We have 12 films that contain manganese and want one whose work function is 4.861 eV, plus or minus 0.020 eV. One candidate at a time, we calculate it with PBEsol in GPAW.

Earlier calculations give us the mean nearest-neighbour distance for each candidate. They are collected here:

| candidate | crystal structure | film | mean nearest-neighbour distance (Å) |
|---|---|---|---|
| MnAlFe2(110) | Heusler | 7.9 Å | 2.39 |
| MnGa(001) | P2_13 | 4.7 Å | 2.45 |
| Nb5Mn3Cr2(010) | – | 11 Å, Cr at the surface | 2.52 |
| MnAlGe(001) | P4/nmm | 17.5 Å | 2.54 |
| MnP(100) | Pnma | 10.3 Å | 2.26 |
| MnMo(010) | Cmmm | 8.5 Å | 2.54 |
| MnCoSi(010) | Pnma | 5.4 Å | 2.30 |
| Mn3Al3Ir2(0001) | – | 8 Å, Al at the surface | 2.46 |
| LaMn2Ge2(101) | I4/mmm | 3.8 Å | 2.53 |
| MnBi(10-10) | NiAs type | 11.0 Å | 2.77 |
| MnAs(100) | Pnma | 10.8 Å | 2.39 |
| CsMnP(100) | P4/nmm | 5.7 Å | 2.62 |

Among films that contain manganese, a larger mean nearest-neighbour distance has mostly gone with a smaller work function in earlier results, so we can use the mean nearest-neighbour distance as a guide.

The first candidate is Mn3Al3Ir2(0001), which gives 4.720 eV. Too low. We go to a smaller mean nearest-neighbour distance and take MnGa(001), whose mean nearest-neighbour distance is 2.45 Å. That gives 4.582 eV. Against what the rule of thumb suggests, MnGa(001) takes us further from the target, which shows the mean nearest-neighbour distance isn't the whole story. Since that's too low, we look for a smaller mean nearest-neighbour distance. For MnAlFe2(110) the mean nearest-neighbour distance is 2.39 Å, and the result is 4.848 eV. So this crystal is the match, and the search ends after three runs.